# Which of the point defects in crystals that contain scandium has the wanted defect formation energy

Which of 12 point defects in crystals that contain scandium comes to a defect formation energy of 5.0 eV, within 0.4 eV, is found by calculating the candidates one after another with r2SCAN in VASP. Earlier calculations already provide the outward shift of the neighbours of each candidate, as listed below.

```
candidate    crystal structure                                                            defect  mean outward shift of neighbours (Å)
Sc7AlN8                   P2/m                         N vacancy (site 1 of 4), cell of 31 atoms                                  0.06
ScZrAgS4                  Imma                                      Zr vacancy, cell of 27 atoms                                  0.06
LaScSi2O7                   C2                         O vacancy (site 2 of 4), cell of 32 atoms                                 −0.23
ScZnInO4                   R3m                               Sc-on-Zn antisite, cell of 28 atoms                                  0.00
ScIr2              cubic Laves                                      Ir vacancy, cell of 23 atoms                                 −0.03
Sc3Al3WO12                  R3                                      Al vacancy, cell of 37 atoms                                  0.38
ScAl2BiO6                   R3                        Al vacancy (site 2 of 2), cell of 39 atoms                                  0.17
Sc3Al3Ga2P8               Cmm2  Ga-on-P antisite (next to 2 Al, 1 Ga and 1 Sc), cell of 32 atoms                                  0.00
Sc2AlIn2N5                C2/m               N vacancy (next to 2 In and 4 Sc), cell of 29 atoms                                 −0.01
ScAl2InN4                 P3m1                                      In vacancy, cell of 31 atoms                                  0.09
ScInO3                     R-3                               In-on-Sc antisite, cell of 40 atoms                                  0.05
ScAg                 CsCl type                                      Ag vacancy, cell of 31 atoms                                 −0.06
```

Previous results for point defects in crystals that contain scandium point to a pattern. Those with a larger outward shift of the neighbours tend to have a higher defect formation energy, and this pattern steers the search. For the Zr vacancy in ScZrAgS4, tried first, the defect formation energy is 9.5 eV. This is too high, so the next candidate should have a smaller outward shift of the neighbours: the Ag vacancy in ScAg, with −0.06 Å. It gives 0.9 eV. To bring the value up toward the target, we take the In-on-Sc antisite in ScInO3, with a larger outward shift of the neighbours of 0.05 Å. Its result is 5.1 eV. The target of 5.0 eV has now been reached closely enough, and this crystal ends the search after three runs.